**Selection of a crystal from crystals of space group R3m that contain nitrogen by its mean nearest-neighbour distance**

We search among 13 crystals of space group R3m that contain nitrogen for a crystal with a mean nearest-neighbour distance of 2.057 Å, within 0.020 Å. We calculate the mean nearest-neighbour distance for one candidate at a time with PBE in VASP 6.6.1. We list the known mean atomic mass of the candidates below.

| candidate | mean atomic mass (u) |
|---|---|
| In5As2P2N | 80 |
| Li7AgAuN3 | 33 |
| HfTi3VN5 | 44 |
| Sc4In3N7 | 44 |
| SrCaNCl | 44 |
| Hf2NbN2 | 96 |
| Al2AsN | 36 |
| Hf3TiC3N | 79 |
| AlIn3As2N2 | 69 |
| GaIn4As2N3 | 72 |
| Zr2HfCrN4 | 59 |
| Ga5As4N | 66 |
| InB4PN4 | 25 |

Among crystals of space group R3m that contain nitrogen, earlier results indicate that the mean atomic mass and the mean nearest-neighbour distance mostly rise together, with a higher mean atomic mass pointing to a larger mean nearest-neighbour distance. This guides the search.

The search begins with AlIn3As2N2, which yields 2.289 Å.

The result lies above the target, which points to HfTi3VN5 with its lower mean atomic mass of 44 u. It yields 2.133 Å.

From a straight line through the two most recent results, the target corresponds to a mean atomic mass of about 32 u. The closest remaining crystal is Li7AgAuN3 (33 u), with a result of 2.052 Å.

The crystal thus meets the target of 2.057 Å, and no further candidate is needed.